Among 13 crystals that contain cadmium, one with a mean nearest-neighbour distance of 2.047 Å (tolerance 0.030 Å) is sought. Each candidate is calculated separately, PBEsol in the unnamed code. Known mean atomic mass of each candidate:

| candidate | structure | mean atomic mass (u) |
|---|---|---|
| Cd3Pd | Cu3Au type | 110.91 |
| Mg2CdHg3S6 | Cm | 79.60 |
| BeCdSi2As4 | I-4 | 59.66 |
| Ga4CdBi4S | R3m | 125.93 |
| CsCd4P3 | R-3m | 84.43 |
| MgCd3Se4 | R-3m | 84.68 |
| CdZnS2 | Pmn2_1 | 60.48 |
| Cd2AsP3 | C2 | 65.44 |
| CaZn5CdPt5 | P3m1 | 121.23 |
| Cd4S3O | Pm-3m | 70.23 |
| CdHg2SeS2 | Cmc2_1 | 109.45 |
| ZnCd2CuO4 | P3m1 | 52.22 |
| Sr2CdWO6 | Pmmn | 56.75 |

The choice of candidates follows a trend seen earlier for crystals that contain cadmium. Those with a higher mean atomic mass mostly have a larger mean nearest-neighbour distance.

The search starts at CsCd4P3, which gives a mean nearest-neighbour distance of 2.708 Å.

Too high. ZnCd2CuO4, whose mean atomic mass is 52.22 u, is lower in mean atomic mass and gives 2.034 Å.

The result is close enough to 2.047 Å, and the search ends with this crystal.